# A target density of states near the Fermi level among films with (001) faces that contain indium

We look for a density of states near the Fermi level of 0.431 states/eV per atom, to within 0.008 states/eV per atom, among 10 films with (001) faces that contain indium, calculating the candidates one by one with PBEsol in VASP 6.6.1.

Before starting, we gather the mean nearest-neighbour distances of the candidates from earlier calculations, as shown in the table below.

```
candidate	crystal structure	film	mean nearest-neighbour distance (Å)
In(001)	I4/mmm	13.5 Å	3.27
Al4InCo(001)	–	13 Å, In at the surface	2.54
AlIn2As3(001)	–	8 Å, In at the surface	2.63
InP(001)	rock salt	8.2 Å	2.69
In2Ni3Sb2(001)	C2/m	14.9 Å	2.52
ScIn2S3(001)	–	8 Å, In at the surface	2.61
AlInCu3(001)	–	8 Å, In at the surface	2.45
In3Sn2(001)	–	11 Å, Sn at the surface	3.26
Li2TiInO4(001)	–	8 Å, In at the surface	1.98
Ta4InTe4Se4(001)	F-43m	11.0 Å	2.60
```

Within films with (001) faces that contain indium, earlier results show the mean nearest-neighbour distances and densities of states near the Fermi level mostly rising together, with a larger mean nearest-neighbour distance usually meaning a higher density of states near the Fermi level. This is what guides our choice. The first candidate is InP(001), and its density of states near the Fermi level comes out as 0.567 states/eV per atom. The result is above the target, so we pick a crystal with a smaller mean nearest-neighbour distance. AlInCu3(001), at 2.45 Å, gives 0.424 states/eV per atom. Its value matches the target of 0.431 states/eV per atom within the tolerance, so this is the crystal the search was meant to find.